Target: a density of 7.024 g/cm³ for ZnIn2SnO6 (P-6m2), within 0.030 g/cm³. To get there, the pressure is changed and each run is calculated in CP2K 2026.2 with LDA. Runs can be done only at 0, 5, 10 and 15 GPa.

At 0 GPa the result is 6.824 g/cm³. So far the value is too low. Known from physics: pressure raises the density. Next run uses 10 GPa and gives 7.200 g/cm³. A straight line through the last two runs reaches the target at about 5.3 GPa. The nearest available setting is 5 GPa, which gives 7.021 g/cm³. That is within the tolerance of the target, so the search stops here.